We seek, among 14 crystals of space group P4/mmm that contain nitrogen, one whose density is 9.918 g/cm³ within 0.200 g/cm³, calculating the density of one candidate at a time with PBEsol in GPAW. The table gives the known mean atomic mass of each candidate.

<table>
<tr><th>candidate</th><th>mean atomic mass (u)</th></tr>
<tr><td>HfGeN2</td><td>69.8</td></tr>
<tr><td>Y3InP3N</td><td>61.1</td></tr>
<tr><td>LaHfN2</td><td>86.4</td></tr>
<tr><td>Ti2CN</td><td>30.4</td></tr>
<tr><td>VMoN2</td><td>43.7</td></tr>
<tr><td>ScAlN2</td><td>25.0</td></tr>
<tr><td>Sc5InN6</td><td>35.3</td></tr>
<tr><td>Sr6SeCN2</td><td>64.5</td></tr>
<tr><td>La2AsN</td><td>91.7</td></tr>
<tr><td>HfTi3Nb2N6</td><td>49.3</td></tr>
<tr><td>ZrNbN2</td><td>53.0</td></tr>
<tr><td>Nb8N5</td><td>62.6</td></tr>
<tr><td>ZrWN2</td><td>75.8</td></tr>
<tr><td>Mg3BN3</td><td>18.0</td></tr>
</table>

For crystals of space group P4/mmm that contain nitrogen, earlier results indicate that mean atomic mass and density mostly rise together: a higher mean atomic mass usually means a higher density. The next candidate is picked on this basis. First, ZrWN2. Result: 11.696 g/cm³. Too high. Next candidate, lower in mean atomic mass: Y3InP3N (61.1 u), with 5.043 g/cm³. The last two results, joined by a straight line, place the target near a mean atomic mass of 71.9 u. HfGeN2, with 69.8 u, comes nearest and gives 9.976 g/cm³. 9.976 g/cm³ for HfGeN2 is within the tolerance. Search finished after three runs.